The task was to determine the share of As replaced by P that brings the volume per atom of InAs (zinc blende) to 26.2 Å³ within 0.1 Å³. I used r2SCAN in the unnamed code for this. Runs are possible only at the following settings: 0, 25, 50, 75 and 100 %.

The calculation at 50 %, the first of the series, gave 27.1 Å³. The result is too high, but a single run cannot indicate the direction. A second run at 75 % gave 26.4 Å³. Since the last step helped but did not go far enough, I continued to 100 %, which gave 25.8 Å³. The target of 26.2 Å³ falls between the results for the neighbouring settings 75 % and 100 %. Since neither result is within the tolerance, no setting qualifies. The best available is 75 %, with 26.4 Å³, and a linear estimate between the two results gives about 83 %.